Which of 11 crystals of two elements reaches a density of 8.522 g/cm³, within 0.200 g/cm³? Candidates are calculated one after another with LDA in VASP.

Candidates and their mean atomic mass, known beforehand:

| candidate | structure | mean atomic mass (u) |
|---|---|---|
| PdPt | P4/nmm | 150.75 |
| InAs | wurtzite | 94.87 |
| Mg3Al4 | C2/m | 25.83 |
| Ga2O3 | R-3c | 37.49 |
| InS | C2/m | 73.44 |
| Co2Si | P6_3/mmc | 48.65 |
| InSb | P4/nmm | 118.29 |
| K3N | P6_3/mmc | 32.83 |
| SiSn7 | P-43m | 107.38 |
| SiC3 | Fmm2 | 16.03 |
| Nb3Br8 | R-3m | 83.45 |

For crystals of two elements, earlier results link a higher mean atomic mass to a higher density in most cases. This trend guides which candidate comes next.

Mg3Al4 is calculated first and gives 2.358 g/cm³. The value is too low. InAs, whose mean atomic mass is higher at 94.87 u, gives 5.732 g/cm³. InSb follows, chosen for its higher mean atomic mass of 118.29 u. Result: 7.282 g/cm³. Estimating linearly, the target corresponds to a mean atomic mass of about 137.03 u. PdPt, at 150.75 u, is run next and gives 17.245 g/cm³. Search closed without a match after four runs. The results so far and the search rule indicate that the wanted crystal should have a mean atomic mass between 118.29 u and 150.75 u. None of the untried candidates falls in that interval. Closest result: InSb, at 7.282 g/cm³.